At which biaxial strain in the (100) plane does the minimum direct gap of Mo4Se3S5 (Cm) reach 1.721 eV, within 0.010 eV? Calculations with HSE06@PBE in GPAW are used to answer this question. Relaxation of the crystal structures preceded these calculations and was carried out with PBE+D3(BJ). Within this study, a crystal can be computed at -3.6, -2.4, -1.2 and 0 % only.

A first calculation at 0 % yields 1.787 eV. Since the first run already used an extreme setting and its result came out too high, there was no choice about the direction of the next step. That step was −1.2 %, with a result of 1.715 eV. The value is acceptably close to 1.721 eV, and no further runs are required. Between the runs, the value should pass through exactly 1.721 eV at approximately −1.10 %.